The strain along [111] under uniaxial stress required for a chosen band gap in BP (zinc blende)

The problem is to find the strain along [111] under uniaxial stress at which the band gap of BP (zinc blende) reaches 1.120 eV, within 0.020 eV. Calculations with PBE in GPAW are used to answer it. It should be mentioned that the crystal structures had been relaxed with PBEsol before these values were calculated. The search is restricted to the settings at which runs can be performed, namely -3, -2, -1 and 0 %.

A first calculation at 0 % gives a value of 1.357 eV. The first run was made at the extreme setting, and the value obtained is too high. Only settings on one side remain, so -1 % is taken next. It gives 1.282 eV. A linear estimate from the last two results places the target near -3.2 %. We therefore run at -3 %, the nearest setting available, and obtain 1.060 eV. Drawing a straight line through the two most recent points, we expect the target at roughly -2.5 %. The closest setting we can use is -2 %. It gives 1.172 eV. No available setting meets the target of 1.120 eV. It lies between the results for the neighbouring settings -3 % and -2 %, but both fall outside the tolerance. The nearest result is that for -2 %, namely 1.172 eV, and linear interpolation places the target at about -2.5 %.